Which of these 8 crystals of space group I4/mmm has a volume per atom of 18.985 Å³, within 0.300 Å³? The volume per atom is calculated for one candidate at a time with BEEF-vdW in VASP. Already known for all candidates is the mean atomic mass, listed below.

```
candidate  mean atomic mass (u)
GaO                          43
Ni8W                         73
V3Pd2                        73
HfAu2                       191
NbAu2                       162
Hf2TiC3                      73
Fe2CoPt5                    143
Sr2PbO4                      64
```

Earlier results for crystals of space group I4/mmm show that those with a higher mean atomic mass mostly have a larger volume per atom. We use this to choose the next candidate.

We start with Sr2PbO4 and get 17.071 Å³.

That is below the target. A crystal with a higher mean atomic mass should help, so V3Pd2 (73 u) is next, giving 14.358 Å³.

This time the mean atomic mass misled, and the result for V3Pd2 moved away from the target. The search goes on. Since the result is too low, we turn to NbAu2, which has a higher mean atomic mass (162 u). It gives 18.116 Å³.

Drawing a straight line through the last two results, the target should lie near a mean atomic mass of 183 u. The closest remaining candidate is HfAu2 (191 u), which gave 18.983 Å³.

This crystal meets the target, and we stop.